## Finding the strain along [11-20] under uniaxial stress that gives NiCu9 (P-6m2) the uniaxial stress we want

Suppose we want the uniaxial stress of NiCu9 (P-6m2) to be -2.37 GPa, give or take 0.30 GPa. What strain along [11-20] under uniaxial stress is needed? Calculations with MACE-MPA-0, using MACE, will tell us. Only the following settings are available for the runs: -2, -1, +1 and +2 %.

We begin at -1 %, which gives -1.46 GPa. At the moment the value is too high. It helps to recall that more stretching needs more tensile stress. Following this, we choose -2 %, and the result is -3.20 GPa. The search stops here without a setting that works. For -2 % and -1 %, which sit side by side among the available settings, the results lie either side of -2.37 GPa but both fall outside the tolerance. The better of the two is -2 %, at -3.20 GPa. A straight line between them crosses the target at about -1.5 %.